### Finding the pressure that gives ZnTe (zinc blende) the wanted change in volume per atom

For ZnTe (zinc blende), the change in volume per atom is to be brought to -3.449 %, within 0.200 %, by varying the pressure. Calculations with PBEsol in VASP supply the values. Only the settings 1, 2, 3 and 4 GPa can be computed.

Run one is made at 3 GPa and gives -5.082 %. Since the value is too low and one run cannot indicate the direction, 4 GPa is tried next and gives -6.504 %. A straight line through the last two runs reaches the target at about 1.9 GPa. The nearest available setting is 2 GPa, which gives -3.546 %. This meets the tolerance. The search is complete.